Finding a crystal with a given minimum optical phonon frequency among crystals of the Cu3Au type

The task was to identify, among 15 crystals of the Cu3Au type, a crystal with a minimum optical phonon frequency of 45.19 cm⁻¹ ± 4.00 cm⁻¹. I calculated candidates one by one using SevenNet-l3i5 in SevenNet.

The table below lists the mean atomic mass of each candidate, which was already known.

| candidate | mean atomic mass (u) |
|---|---|
| ZnAu3 | 164.07 |
| ZnAl3 | 36.58 |
| ZnCu3 | 64.00 |
| ZnNi3 | 60.36 |
| Ti3Sn | 65.58 |
| MnAg3 | 94.64 |
| Cu3Pt | 96.43 |
| Cu3Au | 96.90 |
| ScIn3 | 97.35 |
| GaFe3 | 59.31 |
| HfRh3 | 121.81 |
| Fe3Ge | 60.04 |
| ZnAg3 | 97.25 |
| FePt3 | 160.27 |
| Fe3Si | 48.91 |

For crystals of the Cu3Au type, earlier results show that a higher mean atomic mass mostly goes with a lower minimum optical phonon frequency, and I choose the next candidate on that basis.

1. I began with ZnAl3, whose minimum optical phonon frequency I calculated as 81.73 cm⁻¹.
2. To bring the value down, I picked Ti3Sn, with a higher mean atomic mass (65.58 u), and got 99.84 cm⁻¹.
3. For Ti3Sn the value moved the wrong way, so the mean atomic mass is only a rough guide. The search continued. To bring the value down, I picked HfRh3, with a higher mean atomic mass (121.81 u), and got 93.61 cm⁻¹.
4. Since the value exceeds the target, I took ZnAu3, whose mean atomic mass is higher at 164.07 u. The result was 46.92 cm⁻¹.

This is the crystal the search was meant to find, and no further candidates need checking.